**Screening crystals that contain selenium by formation energy**

Among 11 crystals that contain selenium, I looked for one with a formation energy of −0.86 eV/atom, within 0.04 eV/atom, calculating the formation energy with revTPSS in VASP 6.6.1 for one candidate at a time.

The table below lists the mean atomic mass of each candidate, which was known beforehand:

```
candidate	structure	mean atomic mass (u)
Cd2TeSe	P3m1	108
Tl2CdSe2O6	R-3m	70
MgSe	rock salt	52
CdPbSeS	R3m	108
Pb6TeSe3S2	Cm	139
GeSnSeS	P3m1	76
Pb4TeSeS2	P2/m	137
Pb4TeSe2S	P4/mmm	143
Mg4Se3S	R3m	46
CdSe	rock salt	96
HgPb4Te4Se	R3m	162
```

Among crystals that contain selenium, a higher mean atomic mass has mostly gone together with a higher formation energy in earlier results, and this guided the search.

I began with Cd2TeSe, whose formation energy came out as −0.44 eV/atom.

To bring the value down, the next crystal needed a lower mean atomic mass. I took GeSnSeS, with 76 u, and the result was −0.31 eV/atom.

The value for GeSnSeS departed from the target rather than approaching it. The mean atomic mass therefore cannot be all that matters, but the search continued. To bring the value down, the next crystal needed a lower mean atomic mass. I took Mg4Se3S, with 46 u, and the result was −1.35 eV/atom.

A linear estimate from the last two results gives a mean atomic mass of about 60 u. The closest remaining candidate is MgSe, with 52 u, which gave −1.37 eV/atom.

The result for MgSe moved away from the target, against the rule of thumb, so the mean atomic mass is evidently not all that counts. I continued the search nonetheless. As the value was too low, I moved to Tl2CdSe2O6, whose mean atomic mass of 70 u is higher. It gave −0.88 eV/atom.

The search can stop here, as this crystal matches the target value, −0.86 eV/atom.